The task is to find the strain along [11-20] under uniaxial stress at which ZrSiC2 (P3m1) has a minimum direct gap of 1.217 eV, to within 0.010 eV. The calculations use r2SCAN in VASP 6.6.1. The available settings are -1.2, 0, +1.2 and +2.4 %, and no others can be used for a run.

At 0 %, the starting point, the result is 1.129 eV.
That is too low, and from a single run we cannot tell which way to go. A second run at +1.2 % gives 1.213 eV.
That is within the tolerance, and the search ends here.